The question here is which biaxial strain in the (001) plane brings the density of Al4Sb3As (I-42m) to 4.17 g/cm³, within 0.01 g/cm³. We answer it with SCAN calculations in VASP 6.6.1. Only -2.4, -1.2, 0, +1.2 and +2.4 % are available as settings for the runs.

A first calculation at −2.4 % yields 4.23 g/cm³. The value so far is too high. Since stretching a crystal usually lowers its density, the next setting to try is 0 %, which gives 4.12 g/cm³. A straight line through the last two runs reaches the target at about −1.1 %. The nearest available setting is −1.2 %, which gives 4.17 g/cm³. This meets the target of 4.17 g/cm³ within the tolerance, so no further runs are needed. In all, the search took three runs.